# MgZnSn2O6 (R3): setting the strain normal to the plane by biaxial strain in the (0001) plane

Search log for MgZnSn2O6 (R3): which biaxial strain in the (0001) plane gives a strain normal to the plane of 1.153 %, with a tolerance of 0.200 %? Each point is a PBEsol calculation in VASP. Of all possible settings, only -2.4, -1.2, +1.2 and +2.4 % can be used in a run.

At +2.4 %, the first calculation returns -1.875 %.
With the value too low and the fact that a crystal that is stretched in a plane usually gets thinner across it, -1.2 % is the next setting to run. It yields 1.048 %.
This meets the tolerance. Search finished.